Searching among crystals of two elements for a target extinction coefficient at 589 nm

We have 12 crystals of two elements and want one with an extinction coefficient at 589 nm of 2.146, give or take 0.090. The extinction coefficient at 589 nm is calculated with r2SCAN, using VASP 6.6.1, for one crystal at a time. Earlier calculations provide the band gap for all candidates, listed here.

```
candidate    structure  band gap (eV)
FeSi2           P4/mmm          0.000
SiN2              Pa-3          5.758
SiO2            P3_221          6.588
HgS           P6_3/mmc          0.000
WO2               Pbca          0.000
BP         zinc blende          1.438
GaAs          wurtzite          0.944
IrGe              Pnma          0.000
InTe            I4/mcm          0.188
MgSe       zinc blende          3.338
TaAg         CsCl type          0.000
TeO2          P4_12_12          3.422
```

Earlier results for crystals of two elements show that those with a larger band gap mostly have a lower extinction coefficient at 589 nm. We use this to guide the choice. Our first calculation is for BP, with a result of 0.000. To bring the result up, we pick a crystal with a smaller band gap, namely FeSi2 at 0.000 eV. The calculation gives 2.157. This result agrees with 2.146 within the tolerance, and the search ends with this crystal after two runs.